Our goal is a volume per atom of 29.80 Å³, within 0.60 Å³, among 8 crystals that contain antimony. We compute the volume per atom of one candidate after another with PBEsol in the unnamed plane-wave code.

The mean atomic mass is known for all candidates. The table collects it.

| candidate | structure | mean atomic mass (u) |
|---|---|---|
| Mg3Sb2 | P-3m1 | 63.3 |
| Sr4CoSbO8 | C2/m | 47.1 |
| Ba2InSbO6 | P4/mmm | 60.7 |
| Ga2InAuSb4 | Pmm2 | 117.3 |
| AlGaIn3Sb5 | Cm | 105.0 |
| AlGa3Sb4 | P3m1 | 90.4 |
| Si3GeSn2Sb8 | Pm | 97.7 |
| BiSbAs2O8 | Pm | 50.7 |

For crystals that contain antimony, earlier results link a higher mean atomic mass to a larger volume per atom in most cases. We let this steer the search.

We start with AlGaIn3Sb5, whose volume per atom comes out at 32.19 Å³.

That is too high, so we turn to a crystal with a lower mean atomic mass: Si3GeSn2Sb8, with 97.7 u. It gives 30.19 Å³.

So this is the crystal we want. The search takes two runs in total.